## Screening of crystals of space group P3m1 for a target elastic constant C44

An elastic constant C44 of 77.92 GPa, within 4.00 GPa, is sought among 11 crystals of space group P3m1. For this purpose, the candidates are calculated individually with MACE at the MACE-MPA-0 level.

Earlier calculations provide the mean nearest-neighbour distance of every candidate, as summarised in the table below.

```
candidate  mean nearest-neighbour distance (Å)
Ga6As5P                                 2.4593
VSi3C4                                  1.8982
NbMo3C2N2                               2.1824
In6SbAs5                                2.6935
V4GeSnC4                                2.0210
Zn2CdO3                                 2.0442
BaAlCdSi2                               2.7487
Pd5Pt3Si4                               2.4522
GaCuPtAs                                2.5618
Al3NiRhIr                               2.5516
ZrHf2VN4                                2.2079
```

Among crystals of space group P3m1, earlier results indicate that the elastic constant C44 is mostly lower where the mean nearest-neighbour distance is larger. This trend was used in selecting candidates.

A first calculation is performed for GaCuPtAs and yields an elastic constant C44 of 33.37 GPa.

Since the value is too low, the search moves to a smaller mean nearest-neighbour distance. For ZrHf2VN4, with 2.2079 Å, 111.29 GPa is obtained.

A straight line through the last two results places the target at a mean nearest-neighbour distance of about 2.3595 Å. Of the remaining candidates, Pd5Pt3Si4 (2.4522 Å) comes closest and gives 74.03 GPa.

This is within the tolerance of the target, 77.92 GPa, and this crystal is therefore identified as the one sought. The search ended after three runs.